Finding a crystal with a chosen effective electron mass among crystals of three elements

This section searches 12 crystals of three elements for one with an effective electron mass of 0.25 mₑ. A deviation of 0.05 mₑ is allowed. Each candidate is calculated separately with mBJ in VASP. Before these calculations, all structures were relaxed with HSE06.

For each candidate, the minimum direct gap is already known from earlier work. The table shows these values.

```
candidate         structure  minimum direct gap (eV)
Na3AsSe4              I-43m                      1.6
CaSn2O5                C2/c                      3.4
MgWN2              P6_3/mmc                      2.0
SiC2N4                Pn-3m                      5.9
LiScO2                 R-3m                      6.2
CaSi2O5                C2/c                      7.1
AlAgTe2               I-42d                      2.0
Mg5HgO6               P-6m2                      0.9
CaPb2O5                C2/c                      1.6
ZnSiN2               Pna2_1                      4.8
GeCO4                   I-4                      8.0
BaSiO3     cubic perovskite                      2.9
```

The choice of candidate follows earlier results. For crystals of three elements, the minimum direct gap and the effective electron mass mostly rise together.

The search begins with ZnSiN2. Its effective electron mass is 0.37 mₑ.

The last result is above the target. So I looked for a smaller minimum direct gap. CaSn2O5 has a minimum direct gap of 3.4 eV and gives 0.41 mₑ.

For CaSn2O5, the value went further from the target. This does not fit the rule of thumb. The minimum direct gap alone does not decide the result. I continued the search. Since the value is too high, the search moves to a smaller minimum direct gap. The next candidate is BaSiO3, with 2.9 eV. It gives 0.28 mₑ.

This crystal meets the target. No further candidates need to be checked.